Using VASP 6.6.1 and PBEsol, we sought the biaxial strain in the (001) plane at which the volume per atom of Ti3Sb (Pm-3n) comes to 16.568 Å³, with a tolerance of 0.030 Å³. No setting other than -2.4, -1.6, -0.8 and 0 % can be run.

The first run, at -1.6 %, gives 16.738 Å³. -2.4 % is run next, because the value is too high and stretching a crystal usually gives it more volume. It gives 16.566 Å³. At -2.4 %, 16.566 Å³ meets the target of 16.568 Å³, after two runs. Interpolation between the runs gives about -2.391 % for exactly 16.568 Å³.